Calculations with PBE, run in VASP 6.6.1, can tell us at which biaxial strain in the (11-20) plane the volume per atom of MgTe (wurtzite) comes to 35.201 Å³, within a tolerance of 0.060 Å³. Only the following settings can be computed: 0, +0.8, +1.6 and +2.4 %.

The first run, at +0.8 %, gives 34.748 Å³. The value so far is too low. Since stretching a crystal usually gives it more volume, the next setting to try is +1.6 %, on the side this points to. It gives 35.049 Å³. Continuing in the same direction, to +2.4 %, gives 35.366 Å³, since the previous step had not gone far enough. The target of 35.201 Å³ lies between the results for +1.6 % and +2.4 %, two neighbouring settings, but neither of them comes within the tolerance. The closer of the two is +1.6 %, with 35.049 Å³. A straight line drawn between the two results would reach the target at about +1.98 %.

The following table gathers the runs from the account above, from first to last.

| strain (%) | volume per atom (Å³) |
|---|---|
| 0.8 | 34.748 |
| 1.6 | 35.049 |
| 2.4 | 35.366 |